## Pressure as a means of setting the mean nearest-neighbour distance of Pb (fcc)

At which pressure does the mean nearest-neighbour distance of Pb (fcc) come to 3.4499 Å, to within 0.0040 Å? Calculations with MEAM in LAMMPS are used to answer this. Calculations are available only at the following settings: 0, 1, 2 and 4 GPa.

At 0 GPa, the initial calculation yields 3.5002 Å.
So far the result is too high. It is known that pressure usually brings the atoms closer together. The search therefore moves to 2 GPa, which yields 3.4526 Å.
This lies within the tolerance around the target of 3.4499 Å, and the search ends after two runs.